Locating the share of Cl replaced by Br that yields a desired Poisson's ratio for CuCl (zinc blende)

At which share of Cl replaced by Br does the Poisson's ratio of CuCl (zinc blende) reach 0.399, within 0.001? We answer this with r2SCAN calculations in the unnamed plane-wave code. Runs can be carried out only at 0, 25, 50, 75 and 100 %, with no intermediate settings.

The search begins at 50 %, with a result of 0.406. Too high, but a single point leaves the direction open, so a second run follows at 75 %. It yields 0.399. No further adjustment is required, as this result meets the tolerance.